**The pressure at which TiSiO4 (P2/c) attains a chosen lattice parameter a**

Here the question is at which pressure the lattice parameter a of TiSiO4 (P2/c) comes to 5.142 Å (within 0.004 Å). Calculations with MS2 in VASP 6.6.1 provide the answer. Runs are available at 0, 4, 8 and 16 GPa and at no other settings.

Beginning at 0 GPa, we find 5.162 Å. The value so far is too high. Since pressure usually shortens the lattice parameters, the next run moved to 4 GPa, which gave 5.140 Å. This is close enough to 5.142 Å to satisfy the tolerance, and the search stops at this point.